# Search over strain along [110] under uniaxial stress for a target volume per atom in AgInTe2 (I-42d)

This section follows a search for the strain along [110] under uniaxial stress that brings the volume per atom of AgInTe2 (I-42d) to 33.106 Å³, with a tolerance of 0.010 Å³, based on PBEsol runs in the unnamed plane-wave code. Runs are available at 0, +0.75, +1.5 and +2.25 % and at no other settings, which means the setting in question can only be one of these.

At 0 %, the first value obtained is 32.999 Å³. It is known that stretching a crystal usually gives it more volume. With the current value too low, this pointed the search toward +1.5 %, and the run there gave 33.144 Å³.

With the target enclosed by the runs at 0 % and +1.5 %, the calculation is repeated at +0.75 %, in between, yielding 33.073 Å³. Here the search stops short of success: the target 33.106 Å³ lies between the results for +0.75 % and +1.5 %, with no setting in between, and neither result is within the tolerance. The closer one is +0.75 %, at 33.073 Å³, and linear interpolation suggests about +1.10 %.

Taken together, the runs described above are summarized below in the order of their execution.

| strain (%) | volume per atom (Å³) |
|---|---|
| 0 | 32.999 |
| 1.5 | 33.144 |
| 0.75 | 33.073 |